A search was made for the pressure at which the band gap of BaCaZr2O6 (P4/mmm) equals 3.268 eV to within 0.005 eV, using PBE as implemented in GPAW 26.7.0. Only the settings 0, 2.5, 5 and 10 GPa can be examined, as the runs are restricted to these values.

A first run at 10 GPa produces 3.341 eV. With the first run placed at one end of the range of settings and its result too high, the remaining candidates all lay on one side, and the following run, at 2.5 GPa, gave 3.266 eV. This lies within the tolerance, and the search ended there. An interpolation between the calculated points places an exact value of 3.268 eV near 2.70 GPa.